Question: at which share of Cs replaced by Rb does the lattice parameter c of CsPbBr3 (Pnma) reach 16.6373 Å, within 0.0200 Å? Answered with PBEsol calculations in Quantum ESPRESSO 7.5. Runs are limited to 0, 25, 50, 75 and 100 %.

First run at 50 %: 16.4486 Å.

This is too low, but one point gives no direction. Trying 100 %, which gives 16.2468 Å.

The last two points put the target near 3 % on a straight line. Run at 0 %, the nearest available, gives 16.6474 Å.

That is near enough to 16.6373 Å, so the search ends after three runs.